Finding the isotropic strain at which ZnSiP2 (chalcopyrite) reaches a set volume per atom

Question: which isotropic strain gives ZnSiP2 (chalcopyrite) a volume per atom of 19.10 Å³, within 0.09 Å³? It is answered by runs with PBEsol in the unnamed plane-wave code. Results can be obtained for 0, +0.75, +1.5, +2.25 and +3 %, and for no other settings.

The first run, at +2.25 %, gives 20.00 Å³. Known from physics: a stretched lattice has more volume per atom. With the current value too high, the search moves to +1.5 % and obtains 19.56 Å³. A straight line through the last two runs reaches the target at about +0.72 %. The nearest available setting is +0.75 %, which gives 19.13 Å³. Here the result meets the target of 19.10 Å³ within the tolerance, and the search is finished.